**Which thickness of a film with (100) faces gives MgSiO3 (C2/m) the wanted band gap?**

For MgSiO3 (C2/m), the task is to find the thickness of a film with (100) faces at which the band gap comes to 2.785 eV, give or take 0.020 eV. The runs were done with PBE in VASP. Keep in mind that we can only run the calculations at 5.2, 10.4, 15.6 and 20.8 Å, so the answer has to be one of those settings.

Starting at 15.6 Å, the value is 3.144 eV.

That lies above the target, and from one run there is no way to know the right direction. So I checked 20.8 Å, and it gives 3.164 eV.

The direction was wrong, so the next setting lies on the other side: 10.4 Å, with the result 3.065 eV.

Still not there, although the change went the right way. The next setting is 5.2 Å, further on, and it gives 2.798 eV.

This is close enough to the target of 2.785 eV, and the search ends after four runs.